This problem asks for the shear strain between [0001] and [1-100] that brings the mean nearest-neighbour distance of NbN (NiAs type) to 2.2109 Å, within 0.0020 Å. Each run is a BLYP calculation in VASP. Runs are possible at 0, +1.12, +2.25 and +3.38 %, and at no intermediate or other setting.

The first run, at +1.12 %, gives 2.2330 Å.

This exceeds the target. To learn which way to go, a second run is made at +3.38 %, which gives 2.2121 Å. This lies within the tolerance of the target value, and no further runs are needed.